The band gap of LiZnP (half-Heusler) is to reach 0.91 eV within 0.01 eV. The pressure needed is found by calculations with PBEsol in VASP. The available settings are limited to 0, 4, 8 and 12 GPa.

At 8 GPa the value is 0.98 eV. The value is too high, and the direction is not yet known. A second run at 4 GPa gives 1.06 eV. A straight line through the last two results points to about 11.5 GPa. The nearest setting, 12 GPa, gives 0.91 eV. The search is complete after three runs, as this result lies within tolerance.

All runs, in the order made:

\begin{tabular}{lr}
\hline
pressure (GPa) & band gap (eV) \\
\hline
8 & 0.98 \\
4 & 1.06 \\
12 & 0.91 \\
\hline
\end{tabular}